At which pressure does the lattice parameter a of Al2Au (antifluorite) come to 5.9363 Å, within 0.0100 Å? We answer this with PBEsol calculations in GPAW. Calculations are available only at 0, 5, 10 and 20 GPa.

Starting at 0 GPa, we obtain 6.0125 Å. The value so far is too high. Since pressure usually shortens the lattice parameters, the next run used 5 GPa, which gave 5.9333 Å. With this, the search for 5.9363 Å is complete after two runs.